## Which of the crystals that contain germanium has the wanted effective electron mass

Goal: find among 15 crystals that contain germanium one with an effective electron mass of 0.271 mₑ within 0.030 mₑ. Candidates are calculated one after another using r2SCAN in VASP. The minimum direct gap of each candidate is known from earlier calculations. The table below lists them.

| candidate | minimum direct gap (eV) |
|---|---|
| Ge7Te3Se3S (Cm) | 0.550 |
| Hf2GeO6 (Immm) | 1.637 |
| SiGeN2O (P2_1) | 4.451 |
| Zn2GePb2O8 (C2/m) | 0.880 |
| Ge2SeS (P4/nmm) | 0.728 |
| Si5Ge (P-3m1) | 1.398 |
| Ge2SnO6 (C2/c) | 3.143 |
| MgGeSb2 (Pna2_1) | 0.740 |
| Sc3Ge2N3O4 (I-4m2) | 2.488 |
| Zr2Hf4SiGeO16 (P-4m2) | 4.475 |
| SiGeO4 (Fmmm) | 4.859 |
| Al2Ga2GeO8 (C2/m) | 3.812 |
| ZrGe5Pb4 (I-4) | 0.361 |
| La3AgGeS7 (P6_3) | 2.452 |
| Si2GeC (I-42d) | 0.746 |

Known trend for crystals that contain germanium: minimum direct gap and effective electron mass mostly rise together. The choice of candidates follows this.

First: Al2Ga2GeO8. Result: 0.356 mₑ.

The value is too high, so the search moves to a smaller minimum direct gap. Ge2SnO6 has 3.143 eV, and its result is 0.338 mₑ.

Drawing a straight line through the last two results gives a minimum direct gap of about 0.653 eV. Ge2SeS, at 0.728 eV, is the nearest candidate left. Its result is 0.146 mₑ.

The two latest results on a straight line point to a minimum direct gap near 2.300 eV. Of the remaining crystals, La3AgGeS7 is closest, with 2.452 eV. It gives 1.013 mₑ.

A straight line through the last two results puts the target at a minimum direct gap of about 0.977 eV. Zn2GePb2O8 comes nearest among those left, at 0.880 eV. It gives 0.198 mₑ.

The result is below the target. Si5Ge has a larger minimum direct gap (1.398 eV) and is tried next. It gives 0.269 mₑ.

The target was 0.271 mₑ. This crystal meets it. No further candidates are needed.